The aim is to find the biaxial strain in the (001) plane at which the strain normal to the plane of Co2Pt3Si10 (I4/mmm) reaches −3.26 %, within 0.30 %. This is determined from SevenNet-l3i5 calculations in SevenNet 0.13.0. The available settings are limited to -2.4, -1.2, +1.2 and +2.4 %.

A first run at −1.2 % yields 1.75 %. The last result is too high. Given that a crystal that is stretched in a plane usually gets thinner across it, the search moves to +1.2 %. This setting yields −1.68 %. The linear estimate from the last two runs is about +2.3 %. The closest setting that can be run is +2.4 %, and it gives −3.33 %. The result lies close enough to the target of −3.26 %, so no further run is needed.